We want to find the thickness of a film with (11-20) faces at which InAs (wurtzite) has a minimum direct gap of 1.78 eV, allowing 0.04 eV either way. Each run is a calculation with HSEsol in VASP. The structures used here were relaxed beforehand with r2SCAN, another method. Runs are available at 4.3, 6.4, 8.6 and 10.7 Å and at no other settings.

Our starting point is 4.3 Å, which gives 2.43 eV. The value from the first run, made at the end of the range, is too high. The remaining settings all lie on one side, so 8.6 Å comes next. It yields 1.66 eV. One result at 4.3 Å is on one side of the target and one at 8.6 Å on the other, so we try 6.4 Å in between and get 1.76 eV. That result is close enough to 1.78 eV, and we can stop.